Selecting one of the crystals that contain arsenic by its effective hole mass

To find which of 11 crystals that contain arsenic has an effective hole mass of 1.12 mₑ within 0.01 mₑ, candidates are calculated one at a time with LDA in GPAW 26.7.0. All structures used here had previously been relaxed with PBEsol. Earlier calculations provide the band gap for all candidates, shown in the table.

```json
[
  {"candidate": "Al2In3As4P (Cm)", "band gap (eV)": 0.43},
  {"candidate": "Al4GaInAs6 (P3m1)", "band gap (eV)": 0.46},
  {"candidate": "Al3Ga2InAs2P4 (Cm)", "band gap (eV)": 1.16},
  {"candidate": "AlGa2As2P (Imm2)", "band gap (eV)": 1.17},
  {"candidate": "Ga5As3P2 (Imm2)", "band gap (eV)": 0.84},
  {"candidate": "Ga7As3P4 (R3)", "band gap (eV)": 1.12},
  {"candidate": "Al2GaAsP2 (Cm)", "band gap (eV)": 1.33},
  {"candidate": "Ta2SbAsO8 (P1)", "band gap (eV)": 2.33},
  {"candidate": "Al2InAsP2 (P3m1)", "band gap (eV)": 1.31},
  {"candidate": "Al2InAs2P (I-4m2)", "band gap (eV)": 1.10},
  {"candidate": "Al4SbAs2P (Pmm2)", "band gap (eV)": 0.62}
]
```

For crystals that contain arsenic, earlier results suggest that the effective hole mass is mostly larger where the band gap is larger. The choice of candidates follows this trend.

1. The first candidate is Al4SbAs2P, with an effective hole mass of 0.35 mₑ.
2. To bring the value up, a crystal with a larger band gap is chosen: Ta2SbAsO8, at 2.33 eV. It gives 1.12 mₑ.

This crystal is the one that was looked for, so the search ends after two runs.